Here the target is a Debye temperature of 579.36 K, within 10.00 K. There are 11 crystals that contain silicon to choose from. We work through them one at a time with MACE-MPA-0 in MACE.

From earlier calculations we have the volume per atom of all candidates. The table lists them.

| candidate | structure | volume per atom (Å³) |
|---|---|---|
| Nb3Co3Si2Ge | P-6 | 13.759 |
| Pt5IrSiGe2 | Pm | 15.384 |
| RuWSi | half-Heusler | 16.710 |
| HfSi4C5 | I-4 | 11.604 |
| CaLi2SiO4 | P3_121 | 11.146 |
| MgCo6Si6 | P6/mmm | 11.944 |
| HfWSi4 | Cmmm | 14.539 |
| Si6GeSn2C7 | P3m1 | 13.118 |
| Hf2SiSnO8 | P-1 | 10.456 |
| NiIrSiGe | Pmm2 | 13.525 |
| Co2PdIrSi8 | P4/mmm | 14.297 |

We use a rule from earlier results for crystals that contain silicon. A larger volume per atom usually comes with a lower Debye temperature. This guides the choice. The first candidate is RuWSi. Its Debye temperature comes out at 361.77 K. That is too low. So we pick a crystal with a smaller volume per atom: Nb3Co3Si2Ge, whose volume per atom is 13.759 Å³. It gives 480.60 K. Drawing a straight line through the last two results suggests a volume per atom of about 11.306 Å³. Next is CaLi2SiO4, which comes nearest with 11.146 Å³. It returns 654.70 K. A straight line through the last two results puts the target at a volume per atom of about 12.277 Å³. Of the candidates left, MgCo6Si6 comes nearest, at 11.944 Å³, and it gave 573.34 K. This crystal meets the target of 579.36 K. The search is complete.